The goal is a mean nearest-neighbour distance of 2.3262 Å, within 0.0006 Å, for CoNi3Si4 (R3). The setting to adjust is the biaxial strain in the (0001) plane, and each run uses PBEsol in VASP 6.6.1. Runs can only be set up at the following settings: -1.5, -1, -0.5 and 0 %.

Starting at 0 %, the result is 2.3300 Å. So far the result is too high, and it is known that stretching a crystal usually moves its atoms apart. The search therefore continues with -1 % and obtains 2.3222 Å. From a linear estimate based on the last two runs, the target lies near -0.49 %. The closest setting we can use is -0.5 %, giving 2.3260 Å. That is close enough to 2.3262 Å to lie within the tolerance, so the search stops after three runs.